Finding an electronic permittivity match among crystals that contain magnesium

Goal: among 8 crystals that contain magnesium, find one with an electronic permittivity of 4.588, within 0.300. Electronic permittivity is calculated one candidate at a time with LDA in VASP.

For each candidate, band gap is already known from earlier calculations:

```
candidate  structure  band gap (eV)
MgF2        fluorite          6.485
MgBe2P2        P-3m1          0.497
MgZnSn2O6         R3          2.068
MgZn2Te3        Imm2          1.554
Mg3SeS2        P-3m1          1.898
MgBe2As2       P-3m1          0.275
MgZrInIr       F-43m          0.771
Mg2SiGeO6         R3          4.937
```

The choice follows a trend seen before in crystals that contain magnesium. A larger band gap there mostly means a lower electronic permittivity.

The first crystal calculated is MgZn2Te3, with an electronic permittivity of 7.762. Result too high. Next candidate MgZnSn2O6, band gap 2.068 eV, larger than before. Result 4.220. Line through the last two results: band gap ≈ 2.015 eV. Nearest candidate left is Mg3SeS2 at 1.898 eV. It gives 5.888. Search closed without a match. From the results so far and the selection rule, the wanted crystal should have a band gap between 1.898 eV and 2.068 eV, but none of the untried candidates falls in that range. Closest result: 4.220 for MgZnSn2O6.